TaNbV2O8 (C2/m): biaxial strain in the (100) plane required for a given maximum atomic spin moment

Target: a maximum atomic spin moment of 1.412 μB within 0.010 μB for TaNbV2O8 (C2/m). Variable: biaxial strain in the (100) plane. Calculations: LDA, GPAW. Only the settings -3, -1.5, 0, +1.5 and +3 % are available for calculation.

Starting at +3 %: 1.510 μB. Since the first run already sat at an end of the range and came out too high, every remaining candidate lies on one side of it. Next: 0 %. Result: 1.417 μB. The target is 1.412 μB, and this result is within the tolerance. Total: two runs.